Target: a volume per atom of 9.783 Å³ for MgWN2 (P6_3/mmc), within 0.020 Å³. Variable: biaxial strain in the (0001) plane. Method: PBEsol in Quantum ESPRESSO. Only the settings -1, 0, +1 and +2 % are accessible to the calculations.

Starting point: +2 %, with a result of 9.958 Å³. 0 % is chosen next because the value so far is too high and stretching a crystal usually gives it more volume. It gives 9.637 Å³.

By a linear estimate through the last two points, the target lies at about +0.9 %. The next run uses +1 % and yields 9.796 Å³. That lies within the tolerance, so no further run is needed. Total: three runs.